We want the strain along [100] under uniaxial stress at which HfTiO4 (Pc) has a volume per atom of 10.847 Å³, give or take 0.004 Å³. To find it we run MACE-MPA-0+D3(BJ) calculations with MACE. Keep in mind, though, that runs are possible at -1, -0.5, 0, +0.5 and +1 % and nowhere in between.

First we try 0 %. That gives 10.867 Å³.

The value so far is too high, and since stretching a crystal usually gives it more volume, the next setting to try is -0.5 %, which gives 10.845 Å³.

That result is within the tolerance, and the search ends.